The question addressed here is which biaxial strain in the (001) plane yields a volume per atom of 8.463 Å³ for MgNiH2 (P4/mmm), within 0.010 Å³. It is answered by PET-OMAD-S calculations in UPET. Runs can be carried out at 0, +1, +2 and +3 % and at no other settings.

The first calculation, at 0 %, gives 8.350 Å³. It is known that stretching a crystal usually gives it more volume. With the value so far too low, +1 % was therefore calculated next, giving 8.423 Å³. The straight line through the two latest values crosses the target at roughly +1.5 %. Accordingly, +2 % is chosen as the nearest available setting, and 8.441 Å³ is obtained. Assuming a linear dependence between the last two points, the target would be reached at about +3.2 %. At +3 %, the nearest setting available, 8.491 Å³ is obtained. The target of 8.463 Å³ lies between the results for +2 % and +3 %, which are neighbouring settings, but neither result is within the tolerance. The closest is +2 %, with 8.441 Å³. Linear interpolation between the two results reaches the target at about +2.4 %.